# Tuning La3GaBr3 (Pm-3m) to a chosen formation energy by varying the share of La replaced by Bi

We want to find the share of La replaced by Bi that brings the formation energy of La3GaBr3 (Pm-3m) to -0.72 eV/atom, give or take 0.06 eV/atom, using PBEsol in VASP 6.6.1. Runs can be done at 0, 33.3, 66.7 and 100 %, but not at any setting in between or beyond.

We start at 33.3 % and get -1.06 eV/atom. We are below the target, and with only one run we cannot say which way to go. Trying 66.7 % gives -0.68 eV/atom. This lies within the tolerance, and we stop here after two runs. Exactly -0.72 eV/atom would correspond to about 63.2 %, interpolating between the runs.